# A computational search of crystals that contain oxygen for a specified minimum direct gap

Which of 11 crystals that contain oxygen has a minimum direct gap of 3.32 eV, within 0.04 eV? We calculate the minimum direct gap one candidate at a time with WC in PySCF. The structures used here were obtained from an earlier relaxation with PBEsol.

Each candidate's mean atomic mass, known in advance, is given in the table.

```
candidate	mean atomic mass (u)
BaTeO3 (P2_1/m)	62.6
LaIn2SbO6 (P-3m1)	58.6
Cu2O (Pn-3m)	47.7
HfTiO4 (P4/nbm)	48.4
SrTiO3 (Amm2)	36.7
CaTiO3 (cubic perovskite)	27.2
Si2GeO6 (C222)	25.0
SnO2 (P2_13)	50.2
GeO2 (P2_13)	34.9
BaSrTi2O6 (Amm2)	41.7
SnSiO4 (C222_1)	35.1
```

Prior data on crystals that contain oxygen link a higher mean atomic mass with a smaller minimum direct gap in most cases. This relation directs the search. For HfTiO4, the first candidate, the minimum direct gap comes out as 3.00 eV. Too low: the next candidate needs a lower mean atomic mass. Cu2O, at 47.7 u, yields 0.44 eV. Cu2O departs from the rule of thumb, as its result lies further from the target. Factors beyond mean atomic mass play a role. To raise the result, the search moves to a lower mean atomic mass with Si2GeO6 (25.0 u), which gives 4.93 eV. From a straight line through the latest two points, the target corresponds to a mean atomic mass of about 33.1 u. We calculate GeO2 (34.9 u), the closest match, and obtain 3.31 eV. This is the crystal sought, and the search ends after four runs.